### Search over strain along [110] under uniaxial stress for a target minimum direct gap in Ba4Sb2O (I4/mmm)

Search log for Ba4Sb2O (I4/mmm): which strain along [110] under uniaxial stress gives a minimum direct gap of 0.89 eV, with a tolerance of 0.01 eV? Each point is a PBE+D3(BJ) calculation in SIESTA. Available settings for the runs: -3, -1.5, 0, +1.5 and +3 %, and no others.

A first run is made at -1.5 % and gives 0.83 eV. The value lies below the target. Since one run cannot tell which direction helps, a second is made at +1.5 %, with 0.92 eV. Fitting a straight line to the last pair of runs points to about +0.5 %. At 0 %, the nearest setting on offer, the result is 0.89 eV. Close enough to 0.89 eV. Done after three runs.